Here I looked for the share of Hf replaced by Ti that gives HfSe2 (CdI2 type) a density of 7.563 g/cm³, allowing a deviation of 0.100 g/cm³. All runs used rev-vdW-DF2 in VASP. Since the calculations can only be done at 0, 25, 50, 75 and 100 %, the question really comes down to which of these settings gets closest.

Starting at 75 %, the value is 5.942 g/cm³. The value is too low, but a single run cannot show which way the setting should change. A second run at 100 % gives 5.328 g/cm³. The last two points, joined by a straight line, hit the target at about 9 %. The nearest setting to that is 0 %, which comes out at 7.501 g/cm³. That is within the tolerance, so the search stops here.

So you can follow the steps, I have put all the runs in a table in the order they were made.

| share replaced (%) | density (g/cm³) |
|---|---|
| 75 | 5.942 |
| 100 | 5.328 |
| 0 | 7.501 |